This page records a search among 11 crystals of two elements for a volume per atom of 72.8 Å³ (tolerance 2.0 Å³). Calculations were done one by one with PBE in VASP 6.6.1. Known mean atomic mass of the candidates:

\begin{tabular}{lr}
\hline
candidate & mean atomic mass (u) \\
\hline
Cs2I (antifluorite) & 130.91 \\
ZnO (NiAs type) & 40.69 \\
ZnCu (P4mm) & 64.46 \\
LiCl (Cm) & 21.20 \\
As2Se (P4/mmm) & 76.27 \\
AlCo (P6/mmm) & 42.96 \\
TaBr5 (F-43m) & 96.75 \\
Cd6Te (P4/mmm) & 114.58 \\
ZnSe (I-4m2) & 72.18 \\
Zn4W (P4/mmm) & 89.07 \\
La5O (F-43m) & 118.42 \\
\hline
\end{tabular}

For crystals of two elements, earlier results point to a pattern: a higher mean atomic mass usually comes with a larger volume per atom. That is what I went by here. The first candidate is LiCl, and its volume per atom comes out as 17.1 Å³. Below the target, so I went to a higher mean atomic mass. Cs2I (130.91 u) gives 72.1 Å³. That is close enough to 72.8 Å³, so the search ends with this crystal.